Among 16 crystals that contain germanium, we look for a minimum direct gap of 3.17 eV within 0.10 eV, running LDA calculations in ABINIT 10.8.3 for one candidate at a time. The following table gives the known mean atomic mass for each candidate.

| candidate | structure | mean atomic mass (u) |
|---|---|---|
| Li8GeO6 | P6_3cm | 14.94 |
| HfGeO4 | Cmmm | 52.52 |
| TiGeO4 | Pmn2_1 | 30.75 |
| GeO2 | P3_121 | 34.88 |
| ZrTiGe2O6 | P4mm | 38.03 |
| GeSnO4 | Cmmm | 42.56 |
| ZrGeO4 | I-4m2 | 37.98 |
| GeSnO4 | Pmn2_1 | 42.56 |
| SiGe | wurtzite | 50.36 |
| ZrGe3O8 | P2/m | 36.43 |
| Ge3TeSeS | P3m1 | 76.09 |
| HfGeO4 | I-4m2 | 52.52 |
| Si2GeSnO8 | Cmmm | 31.29 |
| TiGeO4 | F-43m | 30.75 |
| SiGe | R-3m | 50.36 |
| SiGeO4 | Pmn2_1 | 27.45 |

Earlier results for crystals that contain germanium show that those with a higher mean atomic mass mostly have a smaller minimum direct gap, and this guides the choice.

For Si2GeSnO8, the first candidate, we get 2.89 eV.

We are below the target and move to a lower mean atomic mass: SiGeO4, at 27.45 u, yields 3.17 eV.

This is the crystal in question, and the search ends after two runs.